Search over biaxial strain in the (11-20) plane for a target strain normal to the plane of GeTe (R3m)

Task: find the biaxial strain in the (11-20) plane at which GeTe (R3m) has a strain normal to the plane of -0.690 % ± 0.070 %, using r2SCAN in GPAW 26.7.0. The available settings are -1.6, -0.8, +0.8 and +1.6 %, and no others.

The first run, at +0.8 %, gives -0.324 %.

So far the result is too high, and a crystal that is stretched in a plane usually gets thinner across it. The search therefore moves to +1.6 % and obtains -0.659 %.

The result is close enough to -0.690 %, and the search ends here.